Here I looked for the biaxial strain in the (001) plane that gives HgTe (zinc blende) a maximum zone-centre phonon frequency without LO shift of 128 cm⁻¹, allowing a deviation of 1 cm⁻¹. All runs used LDA in VASP. Since the calculations can only be done at -4.5, -3, -1.5 and 0 %, the question really comes down to which of these settings gets closest.

I started at -4.5 %, which gives 133 cm⁻¹. Starting at an extreme setting has a useful consequence here: the value was too high, so every remaining candidate lies on the same side. The next run used -3 % and returned 128 cm⁻¹. That is close enough to 128 cm⁻¹, so no further runs were needed.